## Finding the thickness of a film with (010) faces that gives MgSiN2 (Pna2_1) the minimum direct gap we want

This example shows how to search for the thickness of a film with (010) faces that brings the minimum direct gap of MgSiN2 (Pna2_1) to 3.058 eV, within 0.010 eV. Each run is an optB88-vdW calculation in SIESTA. Before these calculations, the crystal structures were relaxed with a different method, PBE. Each calculation has to use one of the settings listed here: 6.5, 9.7, 13 and 16.2 Å.

Starting at 16.2 Å, we obtain 3.317 eV. Our first run sat at one end of the range of settings, and the value it gave was too high. The only way forward is towards the other end, so we try 9.7 Å next and obtain 3.185 eV. That step was in the right direction but fell short, so we continue to 6.5 Å, which gives 3.053 eV. That is close enough to the target of 3.058 eV, and we can stop.

The runs discussed above are collected in the table below, in the order in which they were carried out.

<table>
<tr><th>thickness (Å)</th><th>minimum direct gap (eV)</th></tr>
<tr><td>16.2</td><td>3.317</td></tr>
<tr><td>9.7</td><td>3.185</td></tr>
<tr><td>6.5</td><td>3.053</td></tr>
</table>